Which of 8 crystals of space group Pm-3n has a volume per atom of 13.036 Å³, within 0.200 Å³? The volume per atom is calculated for one candidate at a time with AM05 in Quantum ESPRESSO 7.5.

The following table gives the known mean atomic mass of every candidate.

| candidate | mean atomic mass (u) |
|---|---|
| AlRu3 | 82.55 |
| AlMo3 | 78.71 |
| Ta3Au | 184.95 |
| V3Si | 45.23 |
| V3Pb | 90.01 |
| AlCu3 | 54.41 |
| V3Ge | 56.36 |
| Ta3Sb | 166.15 |

For crystals of space group Pm-3n, earlier calculations indicate that the volume per atom is mostly larger where the mean atomic mass is higher. The selection of candidates follows this trend.

The search begins with V3Si, which gives 12.530 Å³. The value lies below the target, so V3Ge, whose mean atomic mass of 56.36 u is higher, is calculated next, giving 12.959 Å³. The result falls within the tolerance of the target, so this is the crystal being sought.